The question was at which biaxial strain in the (001) plane the volume per atom of Ba4Zr3SnO12 (P4/mmm) reached 14.93 Å³, within 0.04 Å³. I answered it with calculations using rigid-ion Morse in LAMMPS. Only the settings -2, -1, 0, +1 and +2 % were available for runs, so I could not check anything in between.

The first run, at 0 %, gave 14.61 Å³. With the result too low, I used the fact that stretching a crystal usually gives it more volume to pick the side of the next step. +2 % gave 15.05 Å³. A linear estimate from the previous two points gave about +1.5 %. I ran the nearest available setting, +1 %, which gave 14.83 Å³. The search ended without a match. 14.93 Å³ lay between the results for the neighbouring settings +1 % and +2 %, yet both missed it by more than the tolerance. I reported +1 %, which gave 14.83 Å³, as the closest. Linear interpolation between the two put the target at roughly +1.5 %.